### Target lattice parameter a of Sn3N4 (P6_3/m) and the share of Sn replaced by Ge that yields it

The aim is to find the share of Sn replaced by Ge that brings the lattice parameter a of Sn3N4 (P6_3/m) to 8.24 Å, within 0.04 Å. We answer this with PBEsol in the unnamed code. The available settings are limited to 0, 16.7, 66.7, 83.3 and 100 %.

The first run, at 16.7 %, gives 8.64 Å. This is too high, and a single run does not show which way to go, so we add a run at 0 %. It gives 8.83 Å.

A straight line through the last two runs reaches the target at about 52 %. The nearest available setting is 66.7 %, which gives 8.38 Å. From a straight line through the two most recent runs, the target lies at roughly 87 %. At 83.3 %, the closest available setting, we find 8.23 Å. The result meets the target of 8.24 Å within the tolerance, so the search stops after four runs.